The aim is to find the biaxial strain in the (0001) plane that gives GaCuS2 (P3m1) a density of 4.232 g/cm³, to within 0.010 g/cm³. Runs with PET-OMat-S in UPET settle the question. Runs are available only at the following settings: -2, -1, 0, +1 and +2 %.

The first calculation is done at +2 % and comes out at 4.106 g/cm³. So far the result is too low. It is known that stretching a crystal usually lowers its density, which points the search toward 0 %. That run gives 4.230 g/cm³. That is within the tolerance, so the search ends here.